An ionisation energy of 7.717 eV, to within 0.100 eV, is sought among 10 single layers. Each candidate in turn is calculated with HSE06 in VASP. Before these calculations, the crystal structures were relaxed with r2SCAN+rVV10.

For each candidate, the band gap is already known from previous calculations and is tabulated below.

| candidate | band gap (eV) |
|---|---|
| WTe2 | 1.463 |
| MnPS3 | 1.959 |
| CoCl2 | 4.131 |
| CrClO | 3.344 |
| PtSnSe4 | 1.582 |
| NiH2O2 | 2.979 |
| CrSBr | 1.924 |
| PbBi2Te4 | 1.443 |
| Tl2O | 1.382 |
| Bi4Sb2Te8S | 1.139 |

Among single layers, a larger band gap has mostly gone with a higher ionisation energy in earlier results, and the choice of candidates is guided by this.

The first calculation, for Bi4Sb2Te8S, yields 5.505 eV.

That falls short, so the next candidate is CrClO, with a larger band gap of 3.344 eV. The calculation gives 7.696 eV.

The crystal sought has therefore been found, after two runs.